# Mean nearest-neighbour distance of ScInN2 (P4/mmm) as a function of strain along [110] under uniaxial stress

We search for the strain along [110] under uniaxial stress that brings the mean nearest-neighbour distance of ScInN2 (P4/mmm) to 2.23 Å ± 0.01 Å, using PBEsol in GPAW. Only -3, -2, -1 and 0 % can be used as settings for the runs.

The first run, at 0 %, gives 2.27 Å. The value so far is too high. Since stretching a crystal usually moves its atoms apart, the next run uses −2 %, which gives 2.23 Å. That matches the target of 2.23 Å within the tolerance, and the search stops here.